Finding the share of Mg replaced by Hg at which MgTe (zinc blende) attains a chosen lattice parameter a

I sought the share of Mg replaced by Hg at which the lattice parameter a of MgTe (zinc blende) reaches 6.4618 Å within 0.0040 Å, using PBEsol calculations in GPAW 26.7.0. Calculations can be carried out only at the following settings: 0, 25, 50, 75 and 100 %.

The initial calculation at 50 % resulted in 6.4721 Å. The result is too high, but one point cannot show the direction of change, so I added a run at 75 %. This gave 6.4922 Å. The value moved away from the target. I therefore reversed direction and ran at 25 %, obtaining 6.4532 Å. Neither 25 % nor 50 % brought the result within the tolerance, although these adjacent settings bracket the target of 6.4618 Å. The best of the two is 25 %, at 6.4532 Å. By linear interpolation, the target would be met at approximately 36 %.